The question to be answered is which of 9 crystals that contain boron has a mean nearest-neighbour distance of 2.1107 Å, within 0.0200 Å. The mean nearest-neighbour distance is calculated for one candidate at a time with MACE-MPA-0 in MACE 0.3.16.

The search is guided by the mean atomic mass, which is known for each candidate and given in the table below.

| candidate | structure | mean atomic mass (u) |
|---|---|---|
| TaAlB4 | Pmmm | 41.86 |
| NaLiB2O4 | I-4 | 14.44 |
| CoNiB2 | P2_1/m | 34.81 |
| LiAgSi2B2 | P-3m1 | 32.10 |
| Co2W2BAs | Pmn2_1 | 95.21 |
| CoNiB | Fmmm | 42.81 |
| MnB2 | P6/mmm | 25.52 |
| Al4GaBN6 | P3m1 | 22.71 |
| InB5N6 | Cm | 21.08 |

Earlier results for crystals that contain boron show that those with a higher mean atomic mass mostly have a larger mean nearest-neighbour distance. This is used to guide the choice of the next candidate. The search is begun with CoNiB2, for which 1.9548 Å is obtained. This is too low, so a crystal with a higher mean atomic mass is taken next: CoNiB, whose mean atomic mass is 42.81 u. It gives 2.1210 Å. The crystal sought has thus been found, after two runs.